### Solution: choosing among films that contain aluminium by ionisation energy

The task is to find, among 12 films that contain aluminium, a crystal whose ionisation energy is 5.464 eV to within 0.060 eV. The ionisation energy is computed with LDA in GPAW 26.7.0, one crystal after another. Each crystal structure was first relaxed with PBEsol, and the calculations started from these geometries. Before starting, it helps to collect what earlier calculations tell us about the band gap of each candidate:

| candidate | crystal structure | film | band gap (eV) |
|---|---|---|---|
| AlIn2P3(010) | Cc | 18.2 Å | 1.1 |
| AlGa2P3(100) | Imm2 | 3.9 Å | 1.9 |
| ScAlN2(010) | Pmmn | 8.7 Å | 1.0 |
| AlGa3O6(100) | – | 12 Å, Al at the surface | 2.6 |
| AlInSbAs(11-20) | P3m1 | 8.6 Å | 1.1 |
| Al4As3P(10-10) | – | 14 Å, P at the surface | 1.5 |
| Al3B5As2N10(11-20) | – | 7 Å, As at the surface | 1.9 |
| InAlN2(110) | I-42d | 6.6 Å | 1.0 |
| Al4SbAs3(10-10) | – | 14 Å, Sb at the surface | 0.6 |
| Al2BSbAs2(100) | Imm2 | 3.9 Å | 1.6 |
| Al2Ga2In2Sb3As3(10-10) | – | 7 Å, Sb at the surface | 0.2 |
| Al2SbP(11-20) | R3m | 10.3 Å | 0.4 |

In earlier work on films that contain aluminium, crystals with a larger band gap mostly had a higher ionisation energy. We rely on this trend, within films that contain aluminium, to pick the next candidate. The first calculation, for AlGa3O6(100), gives 7.091 eV. That is too high, so the next candidate has a smaller band gap: AlIn2P3(010), with 1.1 eV. It gives 5.470 eV. We have found the crystal we were looking for, after two runs.